Searching crystals of space group P-6m2 for a given mean nearest-neighbour distance

Here the aim is to find, among 11 crystals of space group P-6m2, one with a mean nearest-neighbour distance of 2.62 Å, within 0.02 Å. The calculations use PET-OMat-S in UPET 0.3.1 and cover one candidate at a time. For each candidate, the known mean atomic mass is listed below.

```
candidate    mean atomic mass (u)
K2Zn2CO                     39.49
Co3NiCu3Hg                  78.34
ZrHfNi6                     77.73
Cr2WN3                      54.98
ScZnSi                      46.14
KSnAsCl2                    60.73
CuPd2Sn                     98.77
Co5Ni2SiGe3                 59.82
Ta2InSnS4                   90.46
Co3Cu                       60.09
Al5CuAg4                    62.99
```

Earlier results for crystals of space group P-6m2 show that those with a higher mean atomic mass mostly have a larger mean nearest-neighbour distance. This guides the choice.

Cr2WN3 is the first candidate. Its mean nearest-neighbour distance is 2.08 Å. The result is too low. The next candidate is CuPd2Sn, with a higher mean atomic mass of 98.77 u. It gives 2.63 Å. This is the crystal that was looked for. The search ends here.